We looked for the share of In replaced by Al that brings the lattice parameter b of ScInN2 (C2/m) to 3.194 Å (tolerance 0.010 Å), calculating with PET-OMat-S in UPET. Only 0, 33.3, 66.7 and 100 % can be used as settings for the runs.

A first calculation at 100 % yields 3.051 Å.

Starting from an extreme setting gave a value below the target. That leaves only the settings on one side, and 66.7 % comes next, at 3.122 Å.

From the last two runs, a linear estimate gives roughly 33 %. The run at 33.3 %, the closest available, yields 3.193 Å.

This is close enough to 3.194 Å, and the search ends after three runs.